### Screening crystals of space group P-43m by longitudinal speed of sound

Which of 14 crystals of space group P-43m has a longitudinal speed of sound of 6.54 km/s, within 0.20 km/s? The longitudinal speed of sound was calculated with SevenNet-l3i5 in SevenNet 0.13.0, one candidate at a time. For reference, here is the mean nearest-neighbour distance of every candidate, taken from previous calculations.

\begin{tabular}{lr}
\hline
candidate & mean nearest-neighbour distance (Å) \\
\hline
GaIn3N4 & 2.068 \\
Zn3CdO4 & 2.041 \\
In4AsP3 & 2.598 \\
MnBe3Se4 & 2.316 \\
B4PN3 & 1.640 \\
Al3BP4 & 2.134 \\
Na3CaLaSe4 & 2.877 \\
Sc3GaN4 & 2.056 \\
TiAl3N4 & 1.928 \\
Rb4MoS4 & 2.797 \\
Si4Ge3C & 2.127 \\
Ga4P3N & 2.178 \\
Y3GaN4 & 2.138 \\
Ga3InN4 & 2.009 \\
\hline
\end{tabular}

Among crystals of space group P-43m, a larger mean nearest-neighbour distance has mostly gone with a lower longitudinal speed of sound in earlier results, and the search uses this.

The search begins with MnBe3Se4, which gives 5.17 km/s. Since the value is too low, the next candidate should have a smaller mean nearest-neighbour distance. That is Y3GaN4, at 2.138 Å, and it yields 5.83 km/s. A straight line through the last two results puts the target at a mean nearest-neighbour distance of about 1.947 Å. Of the crystals left, TiAl3N4 comes nearest (1.928 Å), and it gives 8.51 km/s. Drawing a straight line through the two most recent results gives a mean nearest-neighbour distance of roughly 2.082 Å. Among those left, GaIn3N4 (2.068 Å) is nearest, and its result is 5.70 km/s. The last two results, joined by a straight line, suggest a mean nearest-neighbour distance of about 2.026 Å. The nearest candidate still available is Zn3CdO4 at 2.041 Å. It gives 5.32 km/s. Contrary to the rule of thumb, Zn3CdO4 took the value further from the target. The mean nearest-neighbour distance is evidently not the only factor, so the search carries on. Since the value is too low, the next candidate should have a smaller mean nearest-neighbour distance. That is Ga3InN4, at 2.009 Å, and it yields 6.51 km/s. That matches the target of 6.54 km/s, and the search ends with this crystal.